### Screening crystals that contain erbium for a specified mean nearest-neighbour distance

The aim is to find, among 14 crystals that contain erbium, one with a mean nearest-neighbour distance of 2.537 Å, within 0.040 Å. Candidates are calculated one by one with PBEsol in the unnamed code. The table below lists the mean atomic mass already known for each candidate.

```
candidate     structure  mean atomic mass (u)
ErYCu2          Heusler                  95.8
ErRh3C            Pm-3m                  97.6
ErGa3        Cu3Au type                  94.1
ErPt2Si2         I4/mmm                 122.7
ErZrC2             R-3m                  70.6
ErBi2ClO4        P4/mmm                  85.6
ErTaC2             R-3m                  93.1
LiErSe2            R-3m                  83.0
ErNiSb     half-Heusler                 115.9
ErTa            WC type                 174.1
ErZrHf2            Pmm2                 153.9
ErMg          CsCl type                  95.8
Er2Si2O7           C2/m                  45.7
CsErS4           P4/nbm                  71.4
```

Trend from earlier results, limited to crystals that contain erbium: higher mean atomic mass, mostly larger mean nearest-neighbour distance. Candidates are picked accordingly.

The search starts with ErBi2ClO4, which gives 2.376 Å.

To bring the value up, ErRh3C is taken next, with a higher mean atomic mass of 97.6 u. It gives 2.226 Å.

With ErRh3C, the result went the wrong way, so the mean atomic mass is not all that counts. The search goes on from here. To bring the value up, ErPt2Si2 is taken next, with a higher mean atomic mass of 122.7 u. It gives 2.531 Å.

This is the crystal sought, and the search ends.